**Finding the strain along [11-20] under uniaxial stress at which LaH2F (P6/mmm) reaches a target density**

The density of LaH2F (P6/mmm) should come to 3.832 g/cm³, within 0.005 g/cm³. Calculations in GPAW with MS2 show at which strain along [11-20] under uniaxial stress this happens. Runs are possible only at -2, -1, 0, +1 and +2 %.

We start at +1 % and get 3.773 g/cm³. The current result is too low. It is known that stretching a crystal usually lowers its density. This points to -1 %, which gives 3.829 g/cm³. This lies within the tolerance, so the search ends after two runs.